**Identification among crystals that contain magnesium of a crystal with a given effective electron mass**

Which of 12 crystals that contain magnesium has an effective electron mass of 0.116 mₑ, to within 0.010 mₑ? Candidates are calculated one after another with AM05 in VASP. The structural parameters on which these values rest were obtained in an earlier relaxation with r2SCAN.

Previous calculations give the following values of the band gap for the candidates.

```
candidate           band gap (eV)
Ca3MgC8 (Immm)              1.809
MgPb2TeO6 (Fm-3m)           2.644
MgZnCd2O4 (Cmc2_1)          0.654
MgTiZnSnO6 (R3)             2.811
Na2Mg2SbP (Cm)              0.408
MgAg2SnS4 (I-42m)           0.604
Mg4Te3S (Cm)                1.910
Mg2ZnCd5O8 (Cm)             0.555
Na4Mg4Sb3P (Cm)             0.503
MgZn3O4 (Cmc2_1)            1.388
Mg2Zn5CdO8 (P1)             1.116
MgCd3O4 (Cmc2_1)            0.521
```

Among crystals that contain magnesium, earlier results indicate that a larger band gap mostly goes with a larger effective electron mass. The choice of candidates follows this trend. The initial calculation, for Ca3MgC8, returns 0.487 mₑ. That is too high, so the next candidate has a smaller band gap: MgCd3O4, at 0.521 eV. It gives 0.143 mₑ. Linear estimation from the two latest results points to a band gap near 0.420 eV. The remaining candidate closest to this is Na2Mg2SbP (0.408 eV), for which the result is 0.114 mₑ. The target is reached for Na2Mg2SbP, at 0.114 mₑ, after three runs in total.